At which pressure does the lattice parameter c of NbSn2S6 (P-3m1) come to 16.8314 Å, within 0.0700 Å? rVV10 calculations in the unnamed plane-wave code were used to find out. Runs were restricted to 0, 2, 4 and 6 GPa.

The search started at 4 GPa, which gave 16.6512 Å. The last result was too low. The next setting, 0 GPa, was chosen on the side indicated by the fact that pressure usually shortens the lattice parameters. It gave 17.5824 Å. The runs at 0 GPa and 4 GPa fell on either side of the target. The intermediate setting 2 GPa gave 17.0105 Å. Although 16.8314 Å fell between the results for 2 GPa and 4 GPa, neither was within the tolerance, and these two settings were adjacent. The closest run was 2 GPa, which gave 17.0105 Å. By linear interpolation, the target corresponded to about 3.0 GPa.